The question is which of 16 crystals that contain phosphorus has an effective hole mass of 2.308 mₑ, within 0.050 mₑ. The effective hole mass is calculated with LDA in VASP 6.6.1, one candidate at a time.

For each candidate, the band gap had already been calculated. These values are as follows.

```
candidate       structure  band gap (eV)
Al4AsP3              Amm2          1.178
AgPN2               I-42d          2.113
Al3AsP2              Imm2          1.319
Ga2AsP             Pmn2_1          1.130
Ga5AsP4               R3m          1.192
AlPO4              C222_1          5.498
Al2Ga2In3P7           R3m          0.921
HfRhP        half-Heusler          1.128
Al3SbAsP             Imm2          0.982
Ga2InP3             I-4m2          1.181
Ga4InP5               R3m          1.095
Mg3Zn3P4            P-43m          0.726
In4AsP3              Pmm2          0.313
GaIn2AsP2            P3m1          0.378
Al2In3AsP4            R3m          0.810
Li2P2C             I4/mmm          0.805
```

Among crystals that contain phosphorus, a larger band gap has in earlier results mostly gone with a larger effective hole mass, which served as a guide in choosing the next candidate.

For Al4AsP3, the first crystal calculated, the effective hole mass is 0.307 mₑ. Too low a value calls for a larger band gap, so AlPO4, with 5.498 eV, follows and gives 2.323 mₑ. AlPO4 meets the target with 2.323 mₑ, after two runs.